The Young's modulus of crystals that contain gallium and the search for a target value

Among 11 crystals that contain gallium, one with a Young's modulus of 95.7 GPa (tolerance 5.0 GPa) is sought. Each candidate is calculated in turn with PBEsol in VASP. The table lists the formation energy of every candidate, as known from earlier calculations.

```
candidate           formation energy (eV/atom)
Al3GaSb2As2 (Pmm2)                       −0.22
GaIn3Sb2P2 (R3m)                         −0.12
AlGaIn3As5 (R3m)                         −0.24
GaIn2As3 (I-4m2)                         −0.22
Ga4SbAs3 (I-42m)                         −0.25
Al3GaIn2Sb6 (P3m1)                       −0.07
Al3GaSb2As2 (Amm2)                       −0.22
Sc5GaN6 (P-6m2)                          −1.65
GaAu3 (Cu3Au type)                       −0.06
AlGaTlP3 (P3m1)                          −0.21
AlGa2Cu3O6 (C2/m)                        −1.65
```

Among crystals that contain gallium, a higher formation energy has mostly gone with a lower Young's modulus in earlier results, and the choice follows this.

First: AlGaIn3As5, giving 78.1 GPa. Too low, hence Ga4SbAs3, with formation energy −0.25 eV/atom, which is lower. It gives 98.2 GPa. This is the crystal sought. The search took two runs.